The aim is to find, among 12 crystals of space group P3m1 that contain oxygen, a crystal with an elastic constant C12 of 145.43 GPa, allowing 3.00 GPa. Calculations with SevenNet-0 in SevenNet 0.13.0 are done for one candidate after another.

Each candidate's formation energy is known from earlier calculations. These values are shown below.

| candidate | formation energy (eV/atom) |
|---|---|
| ZrTiNbO6 | -2.8348 |
| La5YO9 | -3.4658 |
| LaScO3 | -3.3807 |
| LuY2ScO6 | -3.5145 |
| Mg4HfGeO8 | -2.5708 |
| LiGa2AgO4 | -1.4209 |
| Zn3GeO4 | -1.2851 |
| AlCuO2 | -1.6612 |
| GdLuO3 | -3.5452 |
| MgCdCu2O4 | -1.1024 |
| LaYO3 | -3.4714 |
| La2LuScO6 | -3.4394 |

The choice of candidates is guided by earlier results for crystals of space group P3m1 that contain oxygen, in which a higher formation energy usually came with a lower elastic constant C12.

We begin with MgCdCu2O4, for which the calculation gives 119.73 GPa.

Since the value is too low, we move to a crystal with a lower formation energy, namely AlCuO2 at -1.6612 eV/atom. Its result is 106.96 GPa.

For AlCuO2, the value moved the wrong way despite its formation energy, which shows that other factors play a part. The search goes on. As the value is too low, the next candidate should have a lower formation energy. For ZrTiNbO6, with -2.8348 eV/atom, the calculation gives 147.27 GPa.

The search thus ends with this crystal, which matches the target of 145.43 GPa within the tolerance. In total it took three runs.